## Finding the share of As replaced by P at which AlGaIn4As6 (Cm) reaches a target lattice parameter b

Here the task is to tune the share of As replaced by P until the lattice parameter b of AlGaIn4As6 (Cm) is 4.1716 Å, within 0.0080 Å. The runs are done with PET-OMAD-S in UPET 0.3.1. You can only run the calculation at the following settings: 0, 16.7, 66.7, 83.3 and 100 %.

The calculation at 100 % comes out at 4.0472 Å. With 66.7 %, the next run gives 4.0881 Å. This is the only direction left, because the first run used the last setting at one end of the range and its value was too low.

We are closer now, but still short of the target. Going further to 16.7 % gives 4.1751 Å. This is within the tolerance, so the search ends here. By interpolation, the setting for exactly 4.1716 Å is about 18.7 %.